Among 12 crystals that contain gallium, which reaches a band gap of 0.259 eV to within 0.060 eV? VASP calculations with HSE06+D3(BJ), one candidate at a time, will tell. Structures were relaxed beforehand with PBE+D3(BJ).

Already available for every candidate is its mean atomic mass:

| candidate | structure | mean atomic mass (u) |
|---|---|---|
| GaInSe2 | P3m1 | 85.62 |
| GaSe | P6_3mc | 74.35 |
| Ga3InTeSe3 | P3m1 | 86.06 |
| GaIn3Se4 | Pm | 91.26 |
| Li2AlGaI8 | I-42m | 93.82 |
| LiGaI4 | P-4m2 | 97.38 |
| AlGa2In9Te3Se9 | P31m | 95.56 |
| GaInSeS | Pm | 73.89 |
| GaSe | R3m | 74.35 |
| AlGaIn2Se2S2 | Pm | 68.55 |
| Al3GaIn4Se4S4 | Pm | 65.88 |
| GaSe | P6_3/mmc | 74.35 |

Earlier results for crystals that contain gallium show that those with a higher mean atomic mass mostly have a smaller band gap. This guides the choice of candidates. We start with GaSe (P6_3/mmc) and obtain 1.718 eV. The value exceeds the target, so the next candidate has a higher mean atomic mass. LiGaI4, at 97.38 u, gives 0.269 eV. That is the crystal sought. Search complete after two runs.